## Finding a crystal with a wanted band gap among crystals of 5 elements

Which of 11 crystals of 5 elements has a band gap of 3.92 eV, within 0.10 eV? We calculate the band gap for one candidate at a time with HSE06 in the unnamed plane-wave code. We already know the volumes per atom from earlier calculations. They are:

\begin{tabular}{lr}
\hline
candidate & volume per atom (Å³) \\
\hline
Al2B4Sb2As3P (Cm) & 17.74 \\
CdCu2SnSeS3 (Cm) & 22.31 \\
Cu4SeC4S3N4 (R3m) & 18.55 \\
AlGaCuAgTe4 (I-4) & 29.16 \\
Cu2SeC2SN2 (Pm) & 19.18 \\
Ba2SrCaNb2O9 (P-3m1) & 15.24 \\
CdAg2SnTe3S (Cc) & 31.57 \\
Rb2KTa2NbO9 (P3m1) & 13.17 \\
AlB2SbAsP (Cm) & 17.37 \\
LiCdAgSiS4 (I-4) & 21.48 \\
GaAg2BSe2S2 (C2) & 20.41 \\
\hline
\end{tabular}

Among crystals of 5 elements, those with a larger volume per atom mostly have a smaller band gap, according to earlier results. The search follows this. The first candidate is CdCu2SnSeS3. Its band gap comes out as 1.08 eV. The result falls short of the target, so a smaller volume per atom is needed. Rb2KTa2NbO9 has 13.17 Å³ and gives 3.95 eV. That matches the target of 3.92 eV. The search ends here.